**Finding the thickness of a film with (110) faces for a target surface energy in PbSe (rock salt)**

This search concerns PbSe (rock salt) and its surface energy. The target is 0.502 J/m², with a tolerance of 0.008 J/m². The setting to vary is the thickness of a film with (110) faces, and the runs use LDA in Quantum ESPRESSO. We can run calculations at the following settings only: 4.4, 8.7, 13.1 and 17.4 Å.

The first setting tried is 4.4 Å. The calculation gives 0.362 J/m². The first run was made at a setting at one end of the range, and its value was too low, so only settings on one side remain. The next run therefore uses 8.7 Å, which gives 0.460 J/m². The value moved toward the target without reaching it. The search continues in the same direction at 13.1 Å. It yields 0.504 J/m². The result falls inside the tolerance. The search is complete.